## Which of the point defects in crystals that contain sulfur has the wanted maximum gap near the Fermi level

The goal is to find, among 12 point defects in crystals that contain sulfur, a crystal whose maximum gap near the Fermi level is 0.64 eV to within 0.03 eV. The maximum gap near the Fermi level was computed with rev-vdW-DF2 in CP2K, candidate by candidate. From earlier calculations we already know the distance to the site's neighbours of every candidate:

```
candidate	crystal structure	defect	mean distance to neighbours (Å)
WS2	R3m	8.33% V	2.3653
Pb3TeSeS	P3m1	Bi-doped, cell of 24 atoms	3.2372
Mo4Se7S	R3m	As-doped, cell of 24 atoms	2.5462
WMoS4	P-6m2	25% Sc, −0.5% biaxial strain in the (0001) plane	2.4623
SnS2	P6_3mc	Lu-doped, cell of 24 atoms	2.6624
Pb3SeS2	I4/mmm	Cl-doped, cell of 30 atoms	3.1906
HfS3	P2_1/m	Zr-doped, cell of 48 atoms	2.6328
HfSeS	Cm	16.7% N	2.0414
MoS2	P6_3/mmc	12.5% Hf	2.4879
Sn3Se4S2	Cm	I-doped, cell of 27 atoms	3.1169
PbS	rock salt	Br-doped, cell of 32 atoms	3.1914
ZrHfS4	P2/m	Cl-doped, +2% biaxial strain in the (100) plane, cell of 24 atoms	2.7336
```

Among point defects in crystals that contain sulfur, the earlier data show distance to the site's neighbours and maximum gap near the Fermi level mostly moving in opposite directions: a larger distance to the site's neighbours usually means a smaller maximum gap near the Fermi level. The choice of candidates follows that.

Starting with WS2 with 8.33% V, the calculated maximum gap near the Fermi level is 0.91 eV.

That's too high, so next is a crystal with a larger distance to the site's neighbours: Lu-doped SnS2, at 2.6624 Å. It gives 0.40 eV.

A straight line through the last two results puts the target at a distance to the site's neighbours of about 2.5226 Å. Of the candidates left, As-doped Mo4Se7S is closest (2.5462 Å), and it gives 0.53 eV.

The linear estimate from the last two results is a distance to the site's neighbours of about 2.4479 Å. WMoS4 with 25% Sc comes closest among those left, with 2.4623 Å, and gives 0.66 eV.

WMoS4 with 25% Sc meets the target with 0.66 eV, against 0.64 eV, after four runs.